Among 13 aluminium-doped crystals, which one has a substitution energy of -1.49 eV, to within 0.20 eV? Candidates are calculated one after the other with MACE-MPA-0 in MACE.

The change in volume per atom of each candidate is known from earlier calculations and is listed below.

| candidate | crystal structure | defect | change in volume (%) |
|---|---|---|---|
| Sn2PbC3 | P3m1 | Al-doped, cell of 24 atoms | -1.720 |
| ZnHgTeS | R3m | Al-doped, cell of 28 atoms | -0.590 |
| Mg2SiGeN4 | P2_1 | Al-doped, cell of 32 atoms | 1.150 |
| ZnSiAsP | Cc | Al-doped, cell of 32 atoms | 0.999 |
| TiTaSi2 | Immm | Al-doped, +1% biaxial strain in the (010) plane, cell of 32 atoms | -0.061 |
| SiGeN2O | P2_1 | Al-doped, cell of 30 atoms | 1.071 |
| VB2 | P6/mmm | Al-doped, cell of 24 atoms | 4.993 |
| Zn3Cd3Se2S4 | P3m1 | Al-doped, cell of 36 atoms | -0.876 |
| MgPtO2 | R-3m | Al-doped, cell of 28 atoms | 0.604 |
| YZnGaO4 | R3m | Al-doped, cell of 28 atoms | -0.693 |
| FeCo | CsCl type | Al-doped, cell of 32 atoms | 0.555 |
| Si5GeN8 | Pm | Al-doped, cell of 28 atoms | 1.437 |
| SiGe | P6_3mc | Al-doped, cell of 32 atoms | 0.965 |

For aluminium-doped crystals, previous results indicate that the substitution energy is mostly higher where the change in volume per atom is larger. The next candidate is chosen on this basis.

1. Starting with Al-doped Si5GeN8, the result obtained is 0.85 eV.
2. Since the result exceeds the target, the next candidate should have a smaller change in volume per atom. Al-doped YZnGaO4, at -0.693 %, is selected and yields -3.05 eV.
3. The straight line through the two latest results reaches the target at a change in volume per atom near 0.159 %. Al-doped TiTaSi2, whose change in volume per atom of -0.061 % is the closest among those left, gives 0.06 eV.
4. A straight line through the last two results places the target at a change in volume per atom of about -0.376 %. Of the remaining candidates, Al-doped ZnHgTeS comes closest, at -0.590 %, and gives -1.37 eV.

With this result the search is complete after four runs. The crystal matches -1.49 eV within the tolerance.